Here the question is which of 11 crystals of space group Amm2 that contain carbon reaches a maximum atomic spin moment of 0.9 μB, within 0.1 μB. We answer it by calculating one candidate after another with PBE in VASP 6.6.1. Earlier calculations give the volume per atom of each candidate, as the table below lists.

```
candidate	volume per atom (Å³)
TaCr2CN2	9.2
VMn3Mo2C4	9.3
Mn3Ir5C2	13.0
LaMn4C	14.0
CoAuC2	13.7
LuFeC2	11.6
CoCuC2	8.7
CoAgC2	10.9
Cr3Mo3C4	9.9
Cr6Pb5BC	17.8
VMn11B2C2	9.4
```

Earlier results indicate that, within crystals of space group Amm2 that contain carbon, the maximum atomic spin moment is mostly larger where the volume per atom is larger. This trend guides the selection. The first candidate is LuFeC2, and its maximum atomic spin moment is 1.1 μB. To bring the result down, the next candidate is CoAgC2, whose volume per atom of 10.9 Å³ is smaller. It gives 1.3 μB. The calculation for CoAgC2 departs from the target instead of approaching it. Other factors besides the volume per atom clearly play a part, and the search proceeds. To bring the result down, the next candidate is VMn11B2C2, whose volume per atom of 9.4 Å³ is smaller. It gives 1.8 μB. Against expectation, VMn11B2C2 lands further from the target. The volume per atom alone does not govern the result, so we keep searching. To bring the result down, the next candidate is CoCuC2, whose volume per atom of 8.7 Å³ is smaller. It gives 0.9 μB. This meets the target of 0.9 μB, so this crystal is the one sought.